Among 14 crystals of space group R-3, one with a minimum optical phonon frequency of 190.20 cm⁻¹ to within 5.00 cm⁻¹ is sought. Candidates are calculated one after another, using PBEsol in VASP 6.6.1. The candidates and their mean nearest-neighbour distance, known from earlier calculations, are as follows.

```json
[
  {"candidate": "WTeO6", "mean nearest-neighbour distance (Å)": 1.91},
  {"candidate": "Y2ScAlO6", "mean nearest-neighbour distance (Å)": 1.98},
  {"candidate": "Li3AlH6", "mean nearest-neighbour distance (Å)": 1.78},
  {"candidate": "TeSO6", "mean nearest-neighbour distance (Å)": 1.70},
  {"candidate": "LaMg2TaO6", "mean nearest-neighbour distance (Å)": 2.04},
  {"candidate": "LiAuF6", "mean nearest-neighbour distance (Å)": 1.93},
  {"candidate": "Ca2ScBiO6", "mean nearest-neighbour distance (Å)": 2.14},
  {"candidate": "MgSnB2O6", "mean nearest-neighbour distance (Å)": 1.52},
  {"candidate": "SrTiO3", "mean nearest-neighbour distance (Å)": 2.00},
  {"candidate": "LaCd2SbO6", "mean nearest-neighbour distance (Å)": 2.08},
  {"candidate": "CdPdF6", "mean nearest-neighbour distance (Å)": 1.96},
  {"candidate": "Mg6TeSO12", "mean nearest-neighbour distance (Å)": 1.86},
  {"candidate": "CdPbO3", "mean nearest-neighbour distance (Å)": 2.17},
  {"candidate": "CaMgSi2O6", "mean nearest-neighbour distance (Å)": 1.86}
]
```

For crystals of space group R-3, earlier results indicate that the minimum optical phonon frequency is mostly lower where the mean nearest-neighbour distance is larger. This trend is used to select the next candidate.

The search begins with LaMg2TaO6, which gives 75.29 cm⁻¹. The result is too low. The next candidate therefore has a smaller mean nearest-neighbour distance: TeSO6, at 1.70 Å, which gives 242.28 cm⁻¹. The last two results, taken on a straight line, reach the target at a mean nearest-neighbour distance of approximately 1.81 Å. The candidate closest to this value is Li3AlH6 (1.78 Å), for which the result is 188.39 cm⁻¹. With this result the target of 190.20 cm⁻¹ is met within the tolerance, and the search among the crystals ends here.